Here we have 12 crystals of two elements, and we want the one whose volume per atom is 10.5 Å³, give or take 0.9 Å³. The volume per atom of each candidate gets calculated with PBE+SOC in VASP, one after the other. Each candidate comes with a known mean atomic mass:

| candidate | structure | mean atomic mass (u) |
|---|---|---|
| NbP | I4_1md | 61.94 |
| PtTe2 | CdI2 type | 150.09 |
| NbAs | rock salt | 83.91 |
| PbSe | Fmm2 | 143.09 |
| CuI | zinc blende | 95.22 |
| CdTe | zinc blende | 120.00 |
| ZrB | rock salt | 51.02 |
| InP | zinc blende | 72.90 |
| InSb | zinc blende | 118.29 |
| KZn | CsCl type | 52.24 |
| TiS2 | Cm | 37.33 |
| RhO2 | fluorite | 44.97 |

We can lean on earlier results here. For crystals of two elements, a higher mean atomic mass mostly comes with a larger volume per atom.

The first candidate is NbAs, and it gives 18.4 Å³. The value is too high. A crystal with a lower mean atomic mass is taken next, NbP (61.94 u), and gives 16.0 Å³. The result exceeds the target, and the search turns to a lower mean atomic mass. The choice is RhO2, at 44.97 u, which yields 9.9 Å³. So the search is over, since this crystal is the one being looked for.